# Identifying, among crystals of space group Cmcm, a crystal with a specified band gap

To find a crystal with a band gap of 5.115 eV, within 0.200 eV, among 12 crystals of space group Cmcm, the candidates are calculated successively with HSE06 in VASP. Relaxation of the crystal structures was carried out in advance with PBEsol.

The mean atomic mass of each candidate, already known, is listed in the following table.

```
candidate  mean atomic mass (u)
CsCu2Cl3                  61.06
In                       114.82
VTe                       89.27
LiTaO3                    47.18
VSe                       64.96
CsAuO                    115.29
CsAgO                     85.59
CsCuO2                    57.11
K2AgP                     54.26
Ag2S                      82.60
ScCN2F                    20.80
SrZrO3                    45.37
```

Among crystals of space group Cmcm, a higher mean atomic mass has in earlier results mostly gone together with a smaller band gap. The search draws on this tendency. The first candidate is VSe, for which the band gap comes out as 2.248 eV. Being too low, this value points to a crystal with a lower mean atomic mass. SrZrO3, with 45.37 u, is calculated next and gives 5.142 eV. The result matches the target of 5.115 eV, so this crystal is the one sought.